### Search over share of Na replaced by K for a target lattice parameter a of NaF (rock salt)

Target: lattice parameter a of NaF (rock salt) equal to 4.997 Å, within 0.040 Å. The share of Na replaced by K needed is found from optB88-vdW calculations in SIESTA. Only the settings 0, 25, 50, 75 and 100 % are available for calculation.

At 100 %, 5.335 Å is obtained. With the first value too high and the first setting already at the edge of the range, all remaining candidates lie on one side. The run at 50 % followed, giving 5.085 Å. A straight line through the last two runs reaches the target at about 32 %. The nearest available setting, 25 %, gives 4.907 Å. The search ends without a match. 25 % and 50 % are adjacent settings whose results bracket the target of 4.997 Å, yet both fall outside the tolerance. 50 % comes closest, at 5.085 Å. Linear interpolation between them gives about 38 % for the target.